## Dependence of the band gap of BN (P-6m2) on share of B replaced by Al

This section locates, by LDA calculations in Quantum ESPRESSO 7.5, the share of B replaced by Al for which the band gap of BN (P-6m2) equals 3.672 eV within 0.100 eV. The crystal structures had been relaxed with rev-vdW-DF2 before these calculations. Calculations are available only at 0, 16.7, 66.7, 83.3 and 100 %.

Starting at 0 %, we obtain 4.160 eV. The first run sat at the edge of the available settings and exceeded the target. The search therefore moved inward to 16.7 %, where the result was 3.684 eV. The result meets the target of 3.672 eV within the tolerance, ending the search after two runs.